To identify, among 10 crystals of three elements, a crystal with a band gap of 2.464 eV to within 0.100 eV, BLYP+D3 calculations in SIESTA are carried out for one candidate after another.

Earlier calculations give the formation energy of each candidate, as listed in the table below.

```
candidate  structure  formation energy (eV/atom)
MgCdCl4         C2/m                     −1.9281
Ba4ClF7           Pm                     −4.0524
Zn5TeC2        P-62m                      0.2622
ZnCdCl4         C2/m                     −1.4713
MgGeN2        Pna2_1                     −0.9018
MgGeP2        Pna2_1                     −0.5181
MgGeAs2       Pna2_1                     −0.4515
Ca2I3Br         P3m1                     −2.2893
Al2InBi3        P3m1                     −0.1493
ZnCd2Te3          Cm                     −0.4181
```

In earlier results for crystals of three elements, the formation energies and band gaps have mostly moved in opposite directions, a higher formation energy usually meaning a smaller band gap. The selection follows this pattern.

The first candidate is Ba4ClF7, whose band gap comes out at 5.889 eV.

As the result exceeds the target, the next candidate should have a higher formation energy. ZnCdCl4, with −1.4713 eV/atom, yields 3.618 eV.

A linear estimate places the target at a formation energy of about −0.1597 eV/atom, and the remaining candidate nearest to it is Al2InBi3, whose formation energy is −0.1493 eV/atom. Its result is 0.000 eV.

Joining the last two results by a straight line suggests a formation energy near −1.0496 eV/atom. Among those left, MgGeN2 (−0.9018 eV/atom) is the nearest and gives 2.529 eV.

This crystal therefore meets the requirement, and the search is complete.